## Tuning of ZnS (wurtzite) toward a target volume per atom by means of the biaxial strain in the (0001) plane

For ZnS (wurtzite), the biaxial strain in the (0001) plane is sought at which a volume per atom of 20.697 Å³ is obtained, with a tolerance of 0.030 Å³. All runs were carried out with PET-OMat-S in UPET 0.3.1. The settings accessible to the calculations are restricted to -0.8, 0, +0.8 and +1.6 %.

A first run at -0.8 % gives 19.998 Å³. Because stretching a crystal usually gives it more volume, and the current value is too low, the search was moved to 0 %. There, 20.225 Å³ was obtained. The last two runs define a straight line that meets the target near +1.66 %. The closest setting that can be used is +1.6 %, which gives 20.687 Å³. The target value, 20.697 Å³, is thus reached within the tolerance, and the search was stopped.